At which biaxial strain in the (001) plane does the density of BaSnO3 (cubic perovskite) come to 6.94 g/cm³? The tolerance is 0.01 g/cm³. Runs are done with PBE in ABINIT 10.8.3. The choice is limited to -0.5, 0, +0.5 and +1 %. Runs at other settings are not possible.

Run 1, at 0 %: 6.88 g/cm³.

The result is too low. From physics, stretching a crystal usually lowers its density. That points to -0.5 % as the next setting. -0.5 % gives 6.93 g/cm³.

This lies within the tolerance. The search ends.